Among 14 crystals that contain iridium, I looked for one with a formation energy of −0.24 eV/atom within 0.05 eV/atom, calculating the formation energy with PBEsol in Quantum ESPRESSO for one candidate at a time.

The candidates and their known mean atomic masses are shown in the table below.

```
candidate	structure	mean atomic mass (u)
Ir3WO8	C2/m	74.0
IrSbSe	P2_13	131.0
AlPd2Ir2As	P4mm	116.5
NiIrSi	Amm2	93.0
Al5Ag2IrRu	Pmm2	71.5
NiIrSi2	Pmc2_1	76.8
Al3CoPtIr	P4mm	87.9
Ni3IrSi2Ge2	Pm	71.2
ZrIrSi2	Pmc2_1	84.9
IrMoO4	P2_1/c	58.7
NbCo4Ir2W	Amm2	112.1
IrRuSiGe	Pmn2_1	98.5
IrRu5	P-6m2	116.3
NiIrRu	I4mm	117.3
```

Among crystals that contain iridium, a higher mean atomic mass has in earlier calculations mostly gone together with a higher formation energy, and I relied on this to choose the next candidate. I started the search with NiIrRu, whose formation energy came out as 0.06 eV/atom. That is too high. Moving to a lower mean atomic mass, I calculated IrRuSiGe, whose mean atomic mass is 98.5 u, and found −0.50 eV/atom. Drawing a straight line through the two most recent points, I expect the target at a mean atomic mass of roughly 107.2 u. I therefore calculated NbCo4Ir2W, whose mean atomic mass of 112.1 u is the closest left, and obtained −0.25 eV/atom. This matches the target of −0.24 eV/atom within the tolerance, so the search ended here after three runs.